## Selecting from crystals that contain antimony by Young's modulus

Using MACE with MACE-MPA-0+D3(BJ), we go through 11 crystals that contain antimony, one at a time, to find a Young's modulus of 93.24 GPa within 4.00 GPa. Earlier work has given us the mean nearest-neighbour distance for all candidates, shown in the following table.

\begin{tabular}{lr}
\hline
candidate & mean nearest-neighbour distance (Å) \\
\hline
Bi3SbTe4Se2 (Pm) & 2.994 \\
SbAsI3Cl3 (P3) & 2.575 \\
Ti4Co4Sb3As (P-43m) & 2.477 \\
TaSbO4 (Cmmm) & 2.046 \\
Ga2In2Sb3As (Cm) & 2.607 \\
Al4SbAsP2 (R3m) & 2.402 \\
Bi4Sb4Te5SeS6 (Pm) & 2.894 \\
In3Sb3Te4SeS4 (Cm) & 2.748 \\
Bi2Sb4Te9 (Cm) & 3.046 \\
BaHfSb2O8 (P-3m1) & 1.977 \\
AlGa3SbAs3 (R3m) & 2.484 \\
\hline
\end{tabular}

Among crystals that contain antimony, a larger mean nearest-neighbour distance has mostly gone with a lower Young's modulus in earlier results, which helps us decide what to try.

The first candidate is Ga2In2Sb3As, with a Young's modulus of 57.95 GPa.

With the result below the target, the next choice is Al4SbAsP2, which has a smaller mean nearest-neighbour distance of 2.402 Å. Its result is 91.14 GPa.

This crystal is the one we were looking for, and the search stops here.